The aim here is to find the strain along [010] under uniaxial stress at which AlGaIn2SbAs3 (Pmm2) has a transverse strain of -0.507 % to within 0.060 %. We address this with PET-OMAD-S in UPET 0.3.1. Runs are available at -2, -1, +1 and +2 % and at no other settings.

At -2 %, the starting point, the result is 0.562 %. The value so far is too high. Since a crystal that is stretched in one direction usually shrinks across it, the next run moved to +1 %, which gave -0.271 %. The linear estimate based on the last two runs is about +1.8 %. Running at +2 %, the nearest setting on offer, gives -0.548 %. That result lies within the tolerance, and no further runs were needed. The search took three runs in total.